# On the strain along [001] under uniaxial stress required for a chosen band gap in TiSi3O8 (P-4m2)

At which strain along [001] under uniaxial stress does the band gap of TiSi3O8 (P-4m2) come to 4.187 eV, within 0.007 eV? This question is addressed by PBEsol calculations performed with VASP 6.6.1. The settings considered here are limited to -1, 0, +1 and +2 %.

Starting at 0 %, we obtain 4.234 eV. This exceeds the target, and a single run does not indicate the direction of change, so a second run is performed at +2 %, giving 4.136 eV. A straight line through the last two runs reaches the target at approximately +1.0 %. The nearest available setting, +1 %, gives 4.187 eV. As this matches 4.187 eV within the tolerance, the procedure is complete after three runs.